# Which of the crystals of space group R3c has the wanted longitudinal speed of sound?

We look for a longitudinal speed of sound of 4.4 km/s, to within 0.2 km/s, among 8 crystals of space group R3c, calculating the candidates one by one with SevenNet-l3i5+D3(BJ) in SevenNet 0.13.0.

For each candidate, the volume per atom is available from previous calculations and is listed below.

```json
[
  {"candidate": "AlInO3", "volume per atom (Å³)": 10.33},
  {"candidate": "ScInO3", "volume per atom (Å³)": 12.37},
  {"candidate": "NaNbO3", "volume per atom (Å³)": 12.24},
  {"candidate": "GaInS3", "volume per atom (Å³)": 20.30},
  {"candidate": "Na3AsSe3", "volume per atom (Å³)": 23.88},
  {"candidate": "LiTaO3", "volume per atom (Å³)": 10.63},
  {"candidate": "MgSiO3", "volume per atom (Å³)": 8.43},
  {"candidate": "ScAlO3", "volume per atom (Å³)": 9.83}
]
```

Within crystals of space group R3c, earlier results show the volumes per atom and longitudinal speeds of sound mostly moving in opposite directions, with a larger volume per atom usually meaning a lower longitudinal speed of sound. This is what guides our choice.

The first candidate is Na3AsSe3, and its longitudinal speed of sound comes out as 3.2 km/s. The value is too low. GaInS3 has a smaller volume per atom, namely 20.30 Å³, so it comes next, giving 4.4 km/s. So this is the crystal in question, and no further candidates need to be checked.